Search over thickness of a film with (001) faces for a target electron affinity in NaCl (rock salt)

Sought here is the thickness of a film with (001) faces that gives NaCl (rock salt) an electron affinity of 1.201 eV within 0.006 eV. The values come from r2SCAN in VASP. Sampling is restricted to 5.6, 8.4, 11.2 and 14 Å, with nothing in between.

At 14 Å, the first run gives 1.079 eV. A first run at the outermost setting fell short, giving a value that was too low. Settings on the opposite side are all that remain. At 11.2 Å, the result is 1.087 eV. Right direction, but short of the target. Going on to 8.4 Å gives 1.095 eV. That step went the right way but not far enough, so 5.6 Å is next. It gives 1.198 eV. The target of 1.201 eV is met within the tolerance, and the search is complete after four runs.